## Finding a crystal with the right volume per atom among crystals of space group Cmcm

Which of these 9 crystals of space group Cmcm has a volume per atom of 14.164 Å³? We accept anything within 0.600 Å³ and check candidates one by one with PET-MAD-S 1.6 calculations in UPET.

We don't have to calculate the mean atomic mass. It is already known for all candidates:

| candidate | mean atomic mass (u) |
|---|---|
| TiSi2 | 34.68 |
| InCl | 75.13 |
| TlPbI3 | 158.46 |
| MgTi2O5 | 25.00 |
| CsLi2Cl3 | 42.19 |
| HfTiCu2Ge2 | 83.12 |
| AgAu2Sn | 155.13 |
| InSb | 118.29 |
| BaSi6 | 43.69 |

Among crystals of space group Cmcm, earlier results show that a higher mean atomic mass mostly comes with a larger volume per atom. This guides which candidate we try next.

The first candidate is BaSi6, which gives 19.979 Å³.

The result exceeds the target, so a lower mean atomic mass is needed. MgTi2O5 has 25.00 u and gives 11.381 Å³.

If we draw a straight line through the last two points, the target sits near a mean atomic mass of 31.05 u. The nearest remaining candidate is TiSi2, at 34.68 u, which gives 14.124 Å³.

That settles it: this is the crystal we were looking for, found after three runs.